Among 10 crystals of three elements, one with a maximum zone-centre phonon frequency without LO shift of 702 cm⁻¹, within 20 cm⁻¹, is sought. Calculations use PET-OMat-S in UPET, one candidate per run.

Known volumes per atom of the candidates, from earlier calculations, are as follows.

```
candidate          volume per atom (Å³)
V3O2F4 (Pmn2_1)                    12.1
Sr3SeS2 (P-3m1)                    29.0
LiScTa (P6_3/mmc)                  18.5
Al4Ni3Ag (Cmmm)                    13.1
Ca3SbAs (Pm-3m)                    33.2
Ti2AlC (P6_3/mmc)                  14.0
Al5Sb2P3 (R3m)                     24.3
Ta3SiC4 (P-43m)                    13.3
Cu5AuSn2 (Amm2)                    15.5
Ga3As2P (Imm2)                     22.8
```

The choice of candidate follows a trend seen in earlier results for crystals of three elements. There, a larger volume per atom mostly comes with a lower maximum zone-centre phonon frequency without LO shift.

1. Ti2AlC is calculated first. Its maximum zone-centre phonon frequency without LO shift is 649 cm⁻¹.
2. To raise the value, a crystal with a smaller volume per atom is taken: V3O2F4, at 12.1 Å³. Its result is 684 cm⁻¹.

This crystal meets the target of 702 cm⁻¹ within tolerance. The search ends after two runs.